It is asked at which strain along [001] under uniaxial stress the band gap of BaZrO3 (cubic perovskite) reaches 3.211 eV, within 0.005 eV. The question is answered by calculations with PBE in FLEUR MaX-R8.1. All calculations were performed on structures that had been relaxed with r2SCAN beforehand. The settings open to calculation are restricted to 0, +0.75, +1.5 and +2.25 %.

A value of 3.114 eV results from the first run, at +2.25 %. The first run was made at the outermost setting available, and the value it gave lies below the target. Only settings on one side therefore remain, and the next run is made at +0.75 %, which gives 3.176 eV. If the last two runs are joined by a straight line, the target is reached at about −0.10 %. The nearest setting that can be used is 0 %, where the value is 3.209 eV. The tolerance is thereby met, and no further runs are needed.

The runs described above are listed in the table below in the order in which they were carried out.

| strain (%) | band gap (eV) |
|---|---|
| 2.25 | 3.114 |
| 0.75 | 3.176 |
| 0 | 3.209 |